**A target ionisation energy among films with (001) faces**

Among 12 films with (001) faces, we look for one whose ionisation energy is 4.5 eV, to within 0.2 eV. Each candidate is calculated in turn with PBE, using VASP 6.6.1.

Previous calculations provide the band gap for all candidates. They are shown in the table that follows.

| candidate | crystal structure | film | band gap (eV) |
|---|---|---|---|
| Ta3N5(001) | Cmcm | 15.5 Å | 1.23 |
| CaC2(001) | Cmcm | 9.5 Å | 0.18 |
| K2SnTe3(001) | Cmce | 4.4 Å | 1.48 |
| ZnSb(001) | Pbca | 12.3 Å | 0.28 |
| Na3HF2(001) | C2/m | 19.0 Å | 3.87 |
| MgSiO3(001) | Pnma | 9.7 Å | 3.37 |
| HfO2(001) | rutile | 9.7 Å | 3.90 |
| TlI(001) | rock salt | 3.6 Å | 2.71 |
| ZrGeO4(001) | – | 11 Å, O at the surface | 3.62 |
| YN(001) | rock salt | 4.9 Å | 0.65 |
| TiO2(001) | Pbcn | 7.4 Å | 2.12 |
| GeO2(001) | rutile | 5.8 Å | 2.24 |

In earlier results for films with (001) faces, the crystals whose band gap is larger mostly have an ionisation energy that is higher. This trend guides the choice. Starting with TiO2(001), we find an ionisation energy of 6.6 eV. Since the value is too high, the next candidate is ZnSb(001), with a smaller band gap of 0.28 eV. Its result is 4.5 eV. With this, the crystal that matches the target of 4.5 eV has been found.